Among 12 crystals with the rock-salt structure, we seek a crystal whose lattice parameter a equals 5.04 Å to within 0.08 Å. Candidates are calculated one after the other with PBE+D4, using VASP 6.6.1.

The following table lists the candidates together with the mean atomic mass of each, already known.

\begin{tabular}{lr}
\hline
candidate & mean atomic mass (u) \\
\hline
WC & 98 \\
ZrN & 53 \\
BiTe & 168 \\
EuO & 84 \\
TaN & 97 \\
GaN & 42 \\
CoO & 37 \\
CdSe & 96 \\
AlN & 20 \\
LiH & 4 \\
HgTe & 164 \\
MnO & 35 \\
\hline
\end{tabular}

Within crystals with the rock-salt structure, those with a higher mean atomic mass have in earlier results mostly shown a larger lattice parameter a. The next candidate is chosen with this in mind.

Starting with BiTe, one obtains 6.41 Å.

Too high a result calls for a lower mean atomic mass. The candidate EuO, at 84 u, gives 5.01 Å.

This is the crystal that was looked for, and the search stops here.